The question is which share of O replaced by Cl brings the lattice parameter b of Al2Ga2SnO8 (C2/m) to 3.0700 Å, within 0.0020 Å. Calculations with r2SCAN+D3(BJ) in the unnamed plane-wave code answer it. The set of possible settings is limited to 0, 2.5, 4.17 and 6.25 %.

Run one is at 4.17 %. It gives 3.0809 Å. The value exceeds the target. One run cannot show which way to go. A second run at 6.25 % gives 3.0929 Å.

A straight line through the last two runs reaches the target near 2.3 %. The nearest available setting is 2.5 %. It gives 3.0701 Å. This is within the tolerance. The search ends.